Of 8 crystals of three elements, one was sought with an elastic constant C12 of 63.0 GPa, within 2.0 GPa. The elastic constant C12 was calculated candidate by candidate, using PBE+D3(BJ) in VASP.

The table below records the mean nearest-neighbour distance of the candidates, taken from earlier calculations.

```
candidate         mean nearest-neighbour distance (Å)
MgHgI4 (P-4m2)                                 2.7886
ZrHf3Se8 (P-3m1)                               2.6680
ScInO3 (P3m1)                                  2.0651
Cu2ICl (P4mm)                                  2.4662
ScInSe3 (P3m1)                                 2.6038
Al2SeS (R3m)                                   2.3817
BiSbBr6 (R3)                                   2.8329
Pb2I3Br (P3m1)                                 3.1780
```

Earlier results for crystals of three elements showed that those with a larger mean nearest-neighbour distance mostly had a lower elastic constant C12. This guided the choice of candidates.

The search began with MgHgI4. Result: 3.5 GPa. To bring the value up toward the target, a smaller mean nearest-neighbour distance was tried: Al2SeS, at 2.3817 Å, which gave 27.0 GPa. The last result was below the target. Next was ScInO3, chosen for its smaller mean nearest-neighbour distance of 2.0651 Å, and it gave 140.5 GPa. Stopped the search after three runs. The results and the search rule placed the mean nearest-neighbour distance of the wanted crystal between 2.0651 Å and 2.3817 Å. No remaining candidate had a mean nearest-neighbour distance in that range. The closest was Al2SeS, with 27.0 GPa.